**Films that contain iron with a target net spin moment per atom: a computational search**

A crystal with a net spin moment per atom of 1.117 μB within 0.070 μB is sought among 12 films that contain iron. The calculations, performed one candidate at a time, employ PBEsol in GPAW.

Previously calculated values of the mean nearest-neighbour distance are available for all candidates and are reported in the table that follows.

```
candidate       crystal structure                     film  mean nearest-neighbour distance (Å)
Al2Fe3Rh5(110)                  –  10 Å, Al at the surface                                 2.54
FeNiB2(010)                Pmc2_1                   11.7 Å                                 1.93
Fe2SiGe(010)               Pmn2_1                    5.5 Å                                 2.37
TiFeSb(110)          half-Heusler                    4.2 Å                                 2.20
FeGe2(101)                 I4/mcm                    9.4 Å                                 2.43
MnFeNiPd(110)                Pmm2                    4.3 Å                                 2.41
Fe3Co2Ni(110)              P4/mmm                    8.0 Å                                 2.38
FeCoSi2(100)                 P2_1                    4.4 Å                                 2.27
FeNi(001)                    Pmma                   17.2 Å                                 2.45
FeRu(0001)                      –   8 Å, Fe at the surface                                 2.54
InFe2Sb(100)                 P2_1                   10.0 Å                                 2.52
Cs2NaFeF6(110)              Fm-3m                    9.2 Å                                 2.18
```

As earlier results for films that contain iron show, candidates whose mean nearest-neighbour distance is larger usually have a net spin moment per atom that is larger as well. The search is steered by this trend.

The search starts with Cs2NaFeF6(110), which gives 0.500 μB. The result being too low, the search proceeds to Fe2SiGe(010), whose mean nearest-neighbour distance of 2.37 Å is larger. It returns 0.966 μB. A linear estimate places the target at a mean nearest-neighbour distance of about 2.43 Å. Among the candidates still available, FeGe2(101) (2.43 Å) lies nearest and returns 0.462 μB. Contrary to the rule of thumb, FeGe2(101) moved the result away from the target. Evidently the mean nearest-neighbour distance does not account for everything, and the search goes on. With the result too low, Al2Fe3Rh5(110) is selected for its larger mean nearest-neighbour distance (2.54 Å). Its calculated value is 1.283 μB. A linear estimate from the two most recent results suggests a mean nearest-neighbour distance of approximately 2.52 Å. The nearest remaining candidate is InFe2Sb(100), with 2.52 Å, which yields 1.085 μB. This crystal is therefore the one sought, and the search ends after five runs.